# Finding the strain along [100] under uniaxial stress at which Mg2Zn2Si4P3N5 (P1) reaches a target volume per atom

The aim of this numerical experiment is to find the strain along [100] under uniaxial stress at which the volume per atom of Mg2Zn2Si4P3N5 (P1) reaches 13.797 Å³, within 0.010 Å³, using PET-OMat-S calculations in UPET. Within the present set of calculations, the setting can take only the values -2, -1, 0, +1 and +2 %, and values in between are not accessible.

At +1 %, the starting point of the search, the result is 13.895 Å³. As the current result is too high and stretching a crystal usually gives it more volume, the search continues on the side this indicates, with 0 %. That run gives 13.825 Å³. Since the previous step was in the right direction but too short, we proceed to -1 %, where the result is 13.763 Å³. Between the neighbouring settings -1 % and 0 % the result passes the target of 13.797 Å³, but neither lies within the tolerance, so no setting is found. The nearest is 0 %, which gives 13.825 Å³. A linear interpolation between the two results reaches the target at roughly -0.5 %.